The aim is to find the pressure at which the minimum direct gap of Li7AuO4 (R-3m) reaches 5.47 eV, within 0.02 eV. This is determined from GLLB-SC calculations in GPAW. Before the present calculations, each structure was relaxed with PBE. Only the following settings can be computed: 0, 4, 8 and 16 GPa.

The search begins at 0 GPa, which gives 5.09 eV. Starting from an extreme setting gave a value that is too low. That leaves settings on one side only, and the next run, with 4 GPa, gives 5.23 eV. From a straight line through the two latest points, the target lies at about 10.9 GPa. At 8 GPa, the nearest setting, the result is 5.33 eV. A straight line through the last two runs reaches the target at about 13.6 GPa. The nearest available setting is 16 GPa, which gives 5.47 eV. The result lies close enough to the target of 5.47 eV, so no further run is needed.